### Finding the pressure that gives Li2SiPb (P6_3/mmc) the wanted lattice parameter c

Using PBEsol in the unnamed code, we look for the pressure at which the lattice parameter c of Li2SiPb (P6_3/mmc) equals 8.421 Å to within 0.010 Å. Keep in mind that calculations are available only at 0, 0.5, 1 and 2 GPa, so the answer has to be one of these settings.

Starting at 0 GPa, we find 8.561 Å. So far the result is too high. Recall that pressure usually shortens the lattice parameters. Following that, we try 1 GPa next and obtain 8.418 Å.

The target is met within the tolerance, and the search is complete. For the record, interpolation between the runs places exactly 8.421 Å near 0.979 GPa.